Thickness of a film with (11-20) faces needed to reach a target band gap in MgZnCdO3 (P3m1)

For MgZnCdO3 (P3m1), the question is which thickness of a film with (11-20) faces gives a band gap of 1.21 eV, within 0.02 eV. Calculations with vdW-DF-C09, run in SIESTA, are used to answer it. All structures were first relaxed with PBE. Only then were the listed properties calculated, with a different method. The data set covers the settings 5, 6.7, 8.4 and 10.1 Å and no others.

At 6.7 Å, the starting point, the result is 1.36 eV. That lies too high. To learn which way the value moves, a second run is made at 10.1 Å. It gives 1.13 eV.

Since the target falls between the values at 6.7 Å and 10.1 Å, we try 8.4 Å, which lies between them, and obtain 1.20 eV. This is within the tolerance, so the search ends here.